## Which biaxial strain in the (100) plane gives the target maximum atomic spin moment for Mn2Cu2GeSb (Pmm2)

To find out which biaxial strain in the (100) plane brought the maximum atomic spin moment of Mn2Cu2GeSb (Pmm2) to 2.98 μB (within 0.01 μB), I did a series of calculations in VASP 6.6.1 with PBEsol. I was limited to runs at -1, 0, +1 and +2 %, so no intermediate settings were tried.

My first run was at 0 %. It gave 3.01 μB.

Too high, and one point was not enough to know the direction. A second run at +1 % gave 3.04 μB.

From a linear estimate based on the last two runs, the target lay at about −1.0 %. I used −1 %, the nearest setting available, and got 2.98 μB.

That was within the tolerance of the target, so the search stopped there.